**Biaxial strain in the (0001) plane required for a target volume per atom in Zr3HfCN3 (R3m)**

The question is which biaxial strain in the (0001) plane brings the volume per atom of Zr3HfCN3 (R3m) to 12.45 Å³, with a tolerance of 0.03 Å³. It is answered with PBE calculations in VASP 6.6.1. Results can be obtained for -1.2, 0, +1.2 and +2.4 %, and for no setting in between or beyond.

At 0 %, the first calculation gives 12.27 Å³. So far the result is too low. It is known that stretching a crystal usually gives it more volume. This points to +2.4 % as the next setting, and it gives 12.65 Å³.

Fitting a straight line to the last two results puts the target near +1.1 %. The run is made at +1.2 %, the nearest available setting, giving 12.46 Å³. This run is within the tolerance. No further settings are tried.